Determination of the strain along [001] under uniaxial stress required for a given transverse strain of InAg6Sn (P4/mmm)

This section determines, by calculation with PBEsol in VASP, the strain along [001] under uniaxial stress that gives InAg6Sn (P4/mmm) a transverse strain of −0.9 % to within 0.1 %. At settings other than -2, -1, +1 and +2 %, no runs could be done.

A first run is made at +1 %. It gives −0.4 %.

The current result is too high, and a crystal that is stretched in one direction usually shrinks across it. This fixes the side on which the next setting is chosen. At +2 % the calculation gives −0.9 %.

This lies within the tolerance, and the search ends after two runs.